Take ZrTaNb2N4 (P-6m2). We change its strain along [0001] under uniaxial stress until the transverse strain is 0.711 %, within 0.060 %. The calculations are rev-vdW-DF2, done in CP2K 2026.2. The catch is that runs exist for -3, -1.5, +1.5 and +3 % and for nothing in between.

We start at +1.5 %. The result is -0.289 %. The value came out too low. What we know is that a crystal that is stretched in one direction usually shrinks across it. So -3 % is the sensible next step. It gives 0.670 %. This is close enough to 0.711 %. We are done, after two runs.